There are 8 crystals of space group R-3c that contain oxygen to choose from. We want a density of 5.021 g/cm³, with a tolerance of 0.100 g/cm³. SIESTA computes one candidate at a time with RPBE. The table below lists the known mean atomic mass of each candidate.

| candidate | mean atomic mass (u) |
|---|---|
| Ti2O3 | 28.75 |
| Y2O3 | 45.16 |
| Al2O3 | 20.39 |
| LaAlO3 | 42.78 |
| In2O3 | 55.53 |
| AlGaO3 | 28.94 |
| Sc2O3 | 27.58 |
| YAlO3 | 32.78 |

The choice rests on earlier results for crystals of space group R-3c that contain oxygen. There, a higher mean atomic mass mostly comes with a higher density.

1. The first candidate is Sc2O3. Its density comes out as 3.765 g/cm³.
2. This is too low. So a crystal with a higher mean atomic mass comes next. That is LaAlO3, with a mean atomic mass of 42.78 u. It gives 6.252 g/cm³.
3. A straight line through the last two results puts the target at a mean atomic mass of about 35.26 u. Among those left, YAlO3 comes nearest, at 32.78 u. It gives 5.135 g/cm³.
4. Draw a straight line through the last two points. It meets the target near a mean atomic mass of 31.76 u. AlGaO3 is closest, at 28.94 u, and yields 4.960 g/cm³.

This matches the target of 5.021 g/cm³. The crystal sought is found after four runs.